At which biaxial strain in the (0001) plane does the in-plane stress of HfTi2V2N5 (R3m) reach 6.335 GPa, to within 0.700 GPa? Calculations with PBE in VASP answer this. Calculations are limited to -1.6, -0.8, +0.8 and +1.6 %.

At -1.6 %, the first calculation gives -8.253 GPa. The value so far is too low. Since more stretching needs more tensile stress, the next setting is -0.8 %, on the side this points to. It gives -3.926 GPa. On a linear estimate the target lies at about +1.10 %. The nearest setting that can be used is +0.8 %. It gives 3.331 GPa. A straight line through the last two runs reaches the target at about +1.46 %. The nearest available setting, +1.6 %, gives 6.079 GPa. This lies close enough to the target of 6.335 GPa, and the search stops after four runs.